The search covers 11 films with (11-20) faces that contain fluorine. Target: an electron affinity of 1.7 eV, within 0.1 eV. Each run is one PBE calculation in VASP 6.6.1 for one candidate. Each candidate's mean nearest-neighbour distance has been calculated before. The values are listed below.

| candidate | crystal structure | film | mean nearest-neighbour distance (Å) |
|---|---|---|---|
| CaClF(11-20) | P6_3/mmc | 7.8 Å | 2.43 |
| NaInF4(11-20) | R-3m | 7.8 Å | 2.14 |
| NaBiF4(11-20) | R-3m | 6.2 Å | 2.29 |
| RbAsF6(11-20) | R-3 | 3.9 Å | 1.92 |
| NaYF4(11-20) | R-3m | 7.9 Å | 2.21 |
| LuF3(11-20) | P-3m1 | 3.9 Å | 2.13 |
| KCaCO3F(11-20) | P-6m2 | 5.2 Å | 1.80 |
| CsRbF2(11-20) | R-3m | 6.3 Å | 2.86 |
| CsBiF6(11-20) | R-3 | 4.1 Å | 2.16 |
| CsLaNF(11-20) | R3m | 3.9 Å | 2.43 |
| CsSbF6(11-20) | R-3 | 8.2 Å | 2.07 |

Among films with (11-20) faces that contain fluorine, earlier results link mean nearest-neighbour distance and electron affinity: those with a larger mean nearest-neighbour distance mostly have a smaller electron affinity. This helps us pick. The first candidate is CsBiF6(11-20). Its electron affinity comes out at 6.2 eV. Above the target. Next candidate: CsRbF2(11-20), with a larger mean nearest-neighbour distance of 2.86 Å. Result: 1.1 eV. Since the result is too low, we choose a crystal with a smaller mean nearest-neighbour distance. This is CaClF(11-20), at 2.43 Å. Its result is 1.8 eV. This is the crystal we wanted. It took three runs.